# The band gap of ZrGeO4 (I-4m2) as a function of biaxial strain in the (110) plane

The task is to find the biaxial strain in the (110) plane that brings the band gap of ZrGeO4 (I-4m2) to 2.687 eV within 0.030 eV. To this end, calculations were performed with LDA in GPAW. The runs are restricted to 0, +1.5, +3 and +4.5 %, and no other settings are available.

The initial run was made at 0 % and produced 3.248 eV. The first run used the setting at one end of the range, and its value came out too high. That leaves only the settings on one side, so +1.5 % is tried next. It gives 3.135 eV. As the last step did not go far enough, though in the right direction, the next setting was +4.5 %. It produced 2.704 eV. This lies within the tolerance of the target, and the search is concluded after three runs.